The aim is to find, among 14 crystals that contain calcium, a crystal whose formation energy is -0.88 eV/atom to within 0.10 eV/atom. The formation energy was computed with PBEsol in SIESTA 5.4.2, one candidate at a time.

The table below gives the mean nearest-neighbour distance for each candidate, as obtained in earlier calculations.

| candidate | mean nearest-neighbour distance (Å) |
|---|---|
| CaZnO2 (P-4m2) | 2.0665 |
| CaTlBi (half-Heusler) | 3.2143 |
| Ca2ZrTaO6 (P4/mmm) | 2.1692 |
| BaCaTa2O6 (P4/mmm) | 2.1667 |
| CaMoO4 (I4_1/a) | 1.8945 |
| Ca4TeSe3 (Pm-3m) | 3.0050 |
| CaAg (Cmcm) | 2.9716 |
| CaPb3F8 (Pm-3m) | 2.4427 |
| CaLaBi (I4/mmm) | 3.3151 |
| SrCaNi8Sn4 (I422) | 2.5808 |
| CaSn3Se4 (Pm-3m) | 2.9909 |
| Ca3TiAs2C (P-6m2) | 2.6014 |
| Ca6SiGeO2 (Fm-3m) | 2.5312 |
| CaCd2 (I4/mmm) | 3.0787 |

The choice is guided by earlier results for crystals that contain calcium: those with a larger mean nearest-neighbour distance mostly also have a higher formation energy. The search begins with Ca6SiGeO2. Its formation energy is -1.69 eV/atom. Since the result is too low, we moved to a larger mean nearest-neighbour distance and calculated CaSn3Se4 (2.9909 Å), obtaining -0.91 eV/atom. This crystal therefore meets the requirement, and no further candidates need to be calculated.